Finding the biaxial strain in the (0001) plane at which HfSnS4 (P-3m1) reaches the wanted minimum direct gap

For HfSnS4 (P-3m1), I look for the biaxial strain in the (0001) plane at which the minimum direct gap comes to 1.687 eV, within 0.006 eV, using PBE+D3(BJ) in the unnamed code. Keep in mind that the setup allows -1.2, 0, +1.2 and +2.4 % and nothing else.

The first run, at +2.4 %, gives 1.707 eV.

The first run was made at an extreme of the available settings, and the value obtained was too high. Only the settings on one side therefore remain, and 0 % is taken next. It gives 1.618 eV.

The target lies between the results at 0 % and +2.4 %, so I try +1.2 %, which lies between them. It gives 1.675 eV.

Although 1.687 eV falls between the results for the neighbouring settings +1.2 % and +2.4 %, neither of them comes within the tolerance, so the search ends without a match. Of the two, +1.2 % comes closest with 1.675 eV, and interpolating linearly between them puts the target near +1.6 %.